# Candidates for a given maximum zone-centre phonon frequency without LO shift among crystals of space group Imm2

Among 13 crystals of space group Imm2, a crystal with a maximum zone-centre phonon frequency without LO shift of 248.42 cm⁻¹, within 20.00 cm⁻¹, is sought. Candidates are calculated one after the other with PET-OMat-S in UPET.

For each candidate, the volume per atom has been determined in earlier calculations. These values are collected in the table below.

\begin{tabular}{lr}
\hline
candidate & volume per atom (Å³) \\
\hline
Hf2WSiO8 & 11.4 \\
HfMoN2 & 11.1 \\
CoNiRuGe6 & 16.0 \\
ZrMoP2 & 16.4 \\
CoNiPtSi6 & 14.0 \\
AlGa2As2P & 22.7 \\
Al2GaSb2As & 27.9 \\
GaB2Sb2As & 20.0 \\
Hf3MoN4 & 11.2 \\
HfTiNbN3 & 10.9 \\
ZnCdHgTe3 & 34.1 \\
GaIn2Sb2As & 31.9 \\
Al2MoB2 & 12.6 \\
\hline
\end{tabular}

Earlier results for crystals of space group Imm2 show that those with a larger volume per atom mostly have a lower maximum zone-centre phonon frequency without LO shift. This trend is used to guide the choice of candidates.

A first calculation was made for AlGa2As2P, giving 400.17 cm⁻¹. The last result lies above the target, which points to a crystal with a larger volume per atom. Al2GaSb2As, at 27.9 Å³, produces 335.29 cm⁻¹. That is too high, so the next candidate should have a larger volume per atom: GaIn2Sb2As, with a volume per atom of 31.9 Å³. It gives 205.08 cm⁻¹. At this stage the search is considered complete, with no crystal found. The results so far, read together with the search rule, point to a volume per atom between 27.9 Å³ and 31.9 Å³. No untried candidate is located in that range. Of all the results, the one for GaIn2Sb2As came closest, at 205.08 cm⁻¹. The total effort amounted to three runs.